At which pressure does the Young's modulus of GaSb (zinc blende) reach 85.0 GPa, within 0.5 GPa? Answered by PBEsol calculations in VASP. The settings are limited to 0, 1, 2, 3 and 4 GPa.

Start at 0 GPa, giving 77.1 GPa. Too low at the first run, which used the outermost setting. The next run therefore uses 1 GPa and gives 81.7 GPa. A straight line through the last two results points to about 1.7 GPa. 2 GPa is the nearest setting and gives 83.3 GPa. The last two points, joined by a straight line, give about 3.1 GPa. Closest available is 3 GPa, giving 85.0 GPa. This lies within tolerance. No further runs are needed.